The search covers 9 crystals of space group P-6 that contain nitrogen and seeks a maximum zone-centre phonon frequency without LO shift of 820 cm⁻¹, within 10 cm⁻¹, using PET-OMAD-S in UPET for one candidate after another. Below, the table shows the mean atomic mass of each candidate, available beforehand.

| candidate | mean atomic mass (u) |
|---|---|
| Ta2VN3 | 75.81 |
| Zr3Sn3N8 | 52.99 |
| Ta3B3N8 | 49.10 |
| ZrTaN2 | 75.05 |
| Hf3Sn3N8 | 71.69 |
| Sc3V3N8 | 28.55 |
| V3Ga3N8 | 33.86 |
| Ti3Sn3N8 | 43.70 |
| Ta5NbN6 | 90.14 |

Among crystals of space group P-6 that contain nitrogen, a higher mean atomic mass mostly goes with a lower maximum zone-centre phonon frequency without LO shift, according to earlier results. The search uses this to choose candidates.

Ta2VN3 comes first and gives 702 cm⁻¹.

Too low. A candidate with a lower mean atomic mass follows, namely Zr3Sn3N8 at 52.99 u, and yields 778 cm⁻¹.

A straight line through the last two results puts the target at a mean atomic mass of about 40.38 u. Among the remaining candidates, Ti3Sn3N8 comes nearest (43.70 u) and gives 820 cm⁻¹.

With this match, the search concludes after three runs.